## Which of the crystals of space group C2/m has the wanted formation energy

Which of these 11 crystals of space group C2/m has a formation energy of -2.1149 eV/atom, within 0.0700 eV/atom? I answered this with r2SCAN calculations in GPAW, one candidate after another.

Below are the candidates with their known mean atomic mass.

```json
[
  {"candidate": "Hf4ZnPt", "mean atomic mass (u)": 162.4},
  {"candidate": "CdPb3Se4", "mean atomic mass (u)": 131.2},
  {"candidate": "NbAs2", "mean atomic mass (u)": 80.9},
  {"candidate": "TlAu3S2", "mean atomic mass (u)": 143.2},
  {"candidate": "Sn6Te2Se3S", "mean atomic mass (u)": 103.0},
  {"candidate": "YSc4N5", "mean atomic mass (u)": 33.9},
  {"candidate": "Hf4Ti3N7", "mean atomic mass (u)": 68.3},
  {"candidate": "Ti2NbVN4", "mean atomic mass (u)": 37.0},
  {"candidate": "NiRuMo", "mean atomic mass (u)": 85.2},
  {"candidate": "Nb3Al8", "mean atomic mass (u)": 45.0},
  {"candidate": "ZrHfSi4", "mean atomic mass (u)": 63.7}
]
```

I rely on a trend seen in earlier results for crystals of space group C2/m: those with a higher mean atomic mass mostly have a higher formation energy. The first run, on NiRuMo, gives 0.1105 eV/atom. That is too high, so I take a crystal with a lower mean atomic mass: YSc4N5, with 33.9 u. It gives -2.1126 eV/atom. So this is the one, found after two runs.